## A screen of crystals of space group P3m1 that contain nitrogen by minimum direct gap

Which of 9 crystals of space group P3m1 that contain nitrogen had a minimum direct gap of 3.426 eV, within 0.100 eV? The minimum direct gap was calculated for one candidate at a time with SCAN in GPAW 26.7.0. The calculations started from structures that had already been relaxed with r2SCAN. Before the search, the mean atomic mass was on hand for all candidates:

```
candidate	mean atomic mass (u)
YGaN2	46.66
GaBN2	27.14
GaAlN2	31.18
MgTiN2	25.05
Ga3InN4	47.50
AlSiCN	20.27
ScGa2BN4	31.41
ScGaN2	35.67
InSiCN	42.23
```

Previous calculations on crystals of space group P3m1 that contain nitrogen had shown a tendency for the minimum direct gap to be smaller when the mean atomic mass was higher. That tendency guided which candidate came next. First came ScGa2BN4, and its minimum direct gap turned out to be 2.944 eV. The value was too low, pointing to a lower mean atomic mass. The next candidate, GaBN2 with 27.14 u, gave 3.853 eV. According to a linear estimate, the target corresponded to a mean atomic mass of about 29.15 u. The best match left was GaAlN2, at 31.18 u, giving 3.463 eV. With that result, the search had found its crystal after three runs.